The target was a substitution energy of 3.9 eV, within 0.2 eV, among 10 lead-doped crystals that contain boron. Each candidate was calculated separately with PBEsol in VASP 6.6.1. The distance to the site's neighbours of each candidate was known from earlier calculations and is listed in the table below.

```
candidate  crystal structure                      defect  mean distance to neighbours (Å)
Mg2WB6                P6/mmm  Pb-doped, cell of 36 atoms                           2.6538
Al4BSbAs4                 Cm  Pb-doped, cell of 30 atoms                           2.7842
Al3BAs2P2               P3m1  Pb-doped, cell of 32 atoms                           2.5964
InBP2                    R3m  Pb-doped, cell of 28 atoms                           2.5949
Al3GaB2N6                 Cm  Pb-doped, cell of 36 atoms                           2.1917
GaB5As3P3               P3m1  Pb-doped, cell of 36 atoms                           2.5565
GaBN2                   P3m1  Pb-doped, cell of 48 atoms                           2.1494
AlBSb2                   R3m  Pb-doped, cell of 28 atoms                           2.8204
AlB2                  P6/mmm  Pb-doped, cell of 54 atoms                           2.5593
BN               zinc blende  Pb-doped, cell of 54 atoms                           1.9775
```

The choice of candidates followed earlier results for lead-doped crystals that contain boron, in which a larger distance to the site's neighbours mostly came with a lower substitution energy. The first candidate was Pb-doped AlBSb2, with a substitution energy of 1.5 eV. A result that low called for a smaller distance to the site's neighbours. The next candidate, Pb-doped Mg2WB6, with a distance to the site's neighbours of 2.6538 Å, gave 3.8 eV. The result matched the target of 3.9 eV within the tolerance, so this crystal was the one sought.